Identifying, among crystals of space group Imm2, a crystal of given volume per atom

The task is to find which of 13 crystals of space group Imm2 has a volume per atom of 28.1 Å³, within 0.7 Å³. The volume per atom is calculated for one candidate at a time with LDA in SIESTA 5.4.2.

The candidates and their known mean atomic mass are listed below.

```
candidate   mean atomic mass (u)
Mg3Se2S                    43.82
AlIn2As3                   80.23
Ca3MgSe4                   57.55
Re2TeS3                    99.37
Na3LiZn2S4                 33.49
Al2GaAs3                   58.08
TaNbN2                     75.47
GaIn4As4N                  84.27
Zn7SeS6                    52.07
CdHg4Se5                  130.96
MgZn2O3                    33.84
ZnHg2Te2Se                133.46
Al4GaN5                    24.77
```

Earlier results for crystals of space group Imm2 show that those with a higher mean atomic mass mostly have a larger volume per atom. This guides the choice of candidates.

The search begins with TaNbN2, which gives 10.5 Å³.

Since the value falls short of the target, the search moves to a higher mean atomic mass and takes ZnHg2Te2Se (133.46 u). Its result is 30.2 Å³.

Joining the two latest results by a straight line gives a mean atomic mass of roughly 127.28 u for the target. Among those left, CdHg4Se5, with 130.96 u, lies nearest. Its result is 28.2 Å³.

With this result the target of 28.1 Å³ is met within the tolerance, and the search among the crystals ends here.